Target for this series: a minimum direct gap of 3.995 eV for Li2HCl (R-3m), within 0.006 eV, by adjusting the biaxial strain in the (0001) plane. Calculations are done with vdW-DF-cx in VASP. No settings other than 0, +1, +2 and +3 % could be computed in this series.

The first run, at 0 %, gave 4.114 eV.

Because the first run was made at the extreme setting and its result was too high, the search can proceed in one direction only. The run at +2 % followed and gave 4.035 eV.

A straight line through the last two runs reaches the target at about +3.0 %. The nearest available setting, +3 %, gave 3.993 eV.

With 3.993 eV at +3 %, the target of 3.995 eV is met. The search is complete after three runs.

The table below records each of these runs in the sequence in which it was performed.

```
strain (%)  minimum direct gap (eV)
0                             4.114
2                             4.035
3                             3.993
```